Target minimum direct gap in crystals that contain calcium

Using HSE06@PBE in GPAW 26.7.0, the minimum direct gap is calculated for candidates from 12 crystals that contain calcium in turn until one lies within 0.080 eV of 3.047 eV. Before the present calculations, each structure was relaxed with rev-vdW-DF2. The candidates and their known mean atomic mass are as follows.

| candidate | structure | mean atomic mass (u) |
|---|---|---|
| CaPb2I6 | P3m1 | 135.1 |
| CaCl2 | R-3m | 37.0 |
| Ca3SnI8 | P3m1 | 104.5 |
| Ca3SnBr8 | P3m1 | 73.2 |
| CaSn3O4 | Cm | 57.5 |
| CaGeCl4 | P4/nmm | 42.4 |
| CaSnO2 | P4mm | 47.7 |
| CaSnCl4 | P4/nmm | 50.1 |
| Ca2SO | P-4m2 | 32.1 |
| CaSnI2F2 | P4mm | 75.1 |
| Ca2TaBiO6 | Pmm2 | 56.6 |
| Ca3SnCl8 | P3m1 | 43.5 |

The candidates are crystals that contain calcium. For such crystals that contain calcium, earlier results link a higher mean atomic mass with a smaller minimum direct gap in most cases. The choice relies on this link.

Starting with CaSnCl4, the result is 4.153 eV.

Since the value is above the target, a crystal with a higher mean atomic mass is chosen next. This is CaSnI2F2 (75.1 u), which gives 2.999 eV.

This is within the tolerance. The search ends after two runs with this crystal.